At what strain along [111] under uniaxial stress does the volume per atom of CoN (zinc blende) reach 9.53 Å³, to within 0.01 Å³? Calculations with PBE in VASP answer the question. The choice is limited, as the calculations can be carried out only at -3.6, -2.4, -1.2 and 0 %.

At 0 %, the starting point, the result is 9.58 Å³.

Because stretching a crystal usually gives it more volume, a value that is too high points towards -2.4 %. Running that setting yields 9.53 Å³. This falls within the tolerance of the target, and the search ends after two runs.